The aim is to find which of 14 crystals that contain arsenic has a Young's modulus of 181 GPa, within 7 GPa, calculating one candidate at a time with r2SCAN in VASP.

Listed here is mean nearest-neighbour distance for the candidates, as found in earlier calculations.

| candidate | mean nearest-neighbour distance (Å) |
|---|---|
| Mg3As2 (P-3m1) | 2.6607 |
| CdAs2O6 (P-31m) | 1.8903 |
| GaAl3As4 (P-43m) | 2.4563 |
| In2SbAs (R3m) | 2.6974 |
| In6SbAsP4 (C222) | 2.5969 |
| Al2InAs3 (P3m1) | 2.4805 |
| Al4As3P (P-43m) | 2.4145 |
| GaIn2As2P (I-4m2) | 2.5201 |
| RuAs2 (Pnnm) | 2.4564 |
| AlGaBiAs (I2_12_12_1) | 2.5420 |
| Ga2AsP (Pmn2_1) | 2.3800 |
| RuSbAs (Pmn2_1) | 2.5277 |
| In4Sb3As (P-43m) | 2.7445 |
| In4As3P (Pmm2) | 2.6032 |

For crystals that contain arsenic, earlier results indicate that Young's modulus mostly falls where mean nearest-neighbour distance is larger. The search uses this to pick candidates.

The first candidate is Al2InAs3, with a Young's modulus of 98 GPa.

Since the result is too low, Ga2AsP is chosen next for its smaller mean nearest-neighbour distance of 2.3800 Å, and it gives 130 GPa.

Too low. Next is CdAs2O6, whose mean nearest-neighbour distance of 1.8903 Å is smaller, with a result of 184 GPa.

At 184 GPa, CdAs2O6 lies within the tolerance, so the search ends after three runs.